This study searches 15 films that contain indium for a surface energy of 2.119 J/m² within 0.060 J/m². Each candidate is evaluated in turn with PBEsol as implemented in Quantum ESPRESSO.

For each candidate, the mean nearest-neighbour distance is already available from earlier calculations and is reported below.

```
candidate          crystal structure    film  mean nearest-neighbour distance (Å)
In2SbP(11-20)                   P3m1   4.4 Å                                2.560
In5Sb2As3(100)                 I-4m2   8.9 Å                                2.680
In5SbP4(100)                   I-4m2   8.5 Å                                2.554
InAg(11-20)                  WC type   7.9 Å                                2.804
AlGa3In2N6(10-10)               P31m   9.9 Å                                1.928
ScInN2(110)                   P4/mmm   9.1 Å                                2.211
Ba3In2O6(101)                 I4/mmm  12.4 Å                                2.239
In2Hg(100)                    I4/mmm   8.6 Å                                3.136
Ti2InC(11-20)               P6_3/mmc   4.7 Å                                2.247
In2Cu(010)                      C2/m   8.6 Å                                2.601
InNi(10-10)                   P6/mmm  12.0 Å                                2.556
TaInS2(11-20)                  P-6m2   9.8 Å                                2.511
Al3Ga2InN6(010)                   Cm   9.6 Å                                1.879
GaInP2(110)                    I-42d   8.0 Å                                2.382
VInC2(10-10)                  P6_3mc   8.9 Å                                1.945
```

For films that contain indium, earlier data suggest that the surface energy is mostly lower where the mean nearest-neighbour distance is larger, which is used to direct the search.

The first candidate, In2SbP(11-20), gives a surface energy of 0.374 J/m².

Since the result lies below the target, the next candidate should have a smaller mean nearest-neighbour distance. The choice is Al3Ga2InN6(010) (1.879 Å), giving 2.081 J/m².

Agreement with 2.119 J/m² is achieved within the tolerance, identifying this crystal as the one sought.